# The density of GeSnSe2 (Cmc2_1) as a function of biaxial strain in the (100) plane, with a search for a target value

Using rev-vdW-DF2 in Quantum ESPRESSO 7.5, I searched for the biaxial strain in the (100) plane that gives GeSnSe2 (Cmc2_1) a density of 5.57 g/cm³, within 0.01 g/cm³. I can give results for 0, +0.8, +1.6 and +2.4 % only, since these are the settings at which runs are possible.

I start at 0 %, which gives 5.65 g/cm³.
The last result was too high. Since stretching a crystal usually lowers its density, the target lies toward +1.6 %, and that run gave 5.48 g/cm³.
A linear estimate from the last two runs puts the target near +0.75 %, so I run at +0.8 %, the closest available setting. It gives 5.57 g/cm³.
This is within the tolerance, so I stopped after three runs.